Target: a mean nearest-neighbour distance of 2.8924 Å ± 0.0010 Å for Sc2Ge2Te5 (P-3m1). Runs with r2SCAN+rVV10 in VASP 6.6.1 vary the biaxial strain in the (11-20) plane until the target is met. Runs are possible only at -1, -0.5, 0, +0.5 and +1 %.

The first run, at 0 %, gives 2.9079 Å. With the value too high, the search turns to -0.5 %, because stretching a crystal usually moves its atoms apart. The run gives 2.9004 Å. By a straight line through the two latest runs, the target falls at about -1.03 %. The closest setting, -1 %, yields 2.8926 Å. That is within the tolerance. The search ends after three runs.